Lattice parameter c of CaAgP (P-62m) as a function of share of P replaced by As

At what share of P replaced by As is the lattice parameter c of CaAgP (P-62m) equal to 4.2591 Å, within 0.0050 Å? r2SCAN calculations in VASP 6.6.1 give the answer. Runs are possible only at the following settings: 0, 33.3, 66.7 and 100 %.

A run at 100 % yields 4.2863 Å. Starting at the extreme setting left a value that is too high. Every remaining setting lies on one side. The next run uses 33.3 % and gives 4.2264 Å. A straight line through the last two runs reaches the target at about 70 %. The nearest available setting is 66.7 %, which gives 4.2565 Å. This meets the target of 4.2591 Å within the tolerance, and the search ends after three runs.